Which of 12 crystals of space group Cc that contain oxygen has a minimum optical phonon frequency of 54.1 cm⁻¹, within 2.0 cm⁻¹? The minimum optical phonon frequency is calculated with MACE-MPA-0 in MACE, one candidate at a time.

From earlier calculations, the bulk modulus of every candidate is already known.

| candidate | bulk modulus (GPa) |
|---|---|
| HfGeN2O | 44 |
| Mg2SiSnO6 | 83 |
| Na4PbO3 | 26 |
| AlInO3 | 83 |
| YMg2NbO6 | 98 |
| SiCO4 | 62 |
| ScInO3 | 151 |
| BaGa2O4 | 72 |
| YNbMn2O6 | 102 |
| Na4GeO3 | 40 |
| SrGa2O4 | 65 |
| ScAlO3 | 92 |

Earlier results for crystals of space group Cc that contain oxygen link bulk modulus and minimum optical phonon frequency: where the bulk modulus is higher, the minimum optical phonon frequency is mostly higher. This rule guides the search. First up is AlInO3, with a result of 97.3 cm⁻¹. Since the value is too high, Na4PbO3 follows, with its lower bulk modulus of 26 GPa. The result is 53.8 cm⁻¹. Its result matches the target of 54.1 cm⁻¹ within the tolerance, and the search stops after two runs.